Using r2SCAN+rVV10 in VASP, we go through 14 crystals that contain titanium one by one, looking for a mean nearest-neighbour distance of 2.492 Å within 0.030 Å. Below is the mean atomic mass for all candidates, known before the search starts.

| candidate | structure | mean atomic mass (u) |
|---|---|---|
| Ba2SrCaTi4O12 | I4mm | 39.3 |
| HfTiSiGe | Pmmm | 81.8 |
| TiWC | R3m | 81.2 |
| TiSnTe4 | P3m1 | 112.8 |
| TiTeSe | P-3m1 | 84.8 |
| TiTaSi2 | P4/mmm | 71.2 |
| TiNbAl2 | Heusler | 48.7 |
| SrTiO3 | P4mm | 36.7 |
| TiSn2S6 | P-31m | 53.1 |
| TiMo3 | Fm-3m | 83.9 |
| TiCo2Ge | Heusler | 59.6 |
| TiS3 | P2_1/m | 36.0 |
| NaTiO3 | P4mm | 23.8 |
| TiSe2 | P6_3mc | 68.6 |

To pick the next candidate, it helps that in earlier results for crystals that contain titanium, those with a higher mean atomic mass mostly had a larger mean nearest-neighbour distance.

1. We start with TiTeSe, which gives a mean nearest-neighbour distance of 2.641 Å.
2. The value lies above the target, and TiTaSi2, whose mean atomic mass of 71.2 u is lower, is tried next. The result is 2.547 Å.
3. From a straight line through the last two results, the target lies at a mean atomic mass of about 63.2 u. The best match left is TiCo2Ge, with 59.6 u, and it gives 2.509 Å.

This is the crystal we were looking for, so the search stops here.